The goal is to find the biaxial strain in its plane at which the electron affinity for BiSb3S6 (single layer) comes to 5.00 eV, within 0.01 eV. I ran HSE06 calculations in VASP at several settings. Before these calculations, the structures had been relaxed with LDA, which is another method. For reference, the setup only allows runs at -0.8, 0, +0.8 and +1.6 %.

The first run, at 0 %, gives 4.86 eV. That's too low, and from one run there's no telling which way to go, so the second run is at −0.8 %. It gives 4.75 eV. The linear estimate from the last two runs is about +1.02 %. I used the nearest available setting, +0.8 %, and got 4.96 eV. Right direction, not enough distance. Going further to +1.6 % gives 5.02 eV. So the search ends without a match. The results for +0.8 % and +1.6 % bracket 5.00 eV, but both are outside the tolerance. The nearest is +1.6 % at 5.02 eV, and a linear interpolation suggests the target would be reached at about +1.33 %.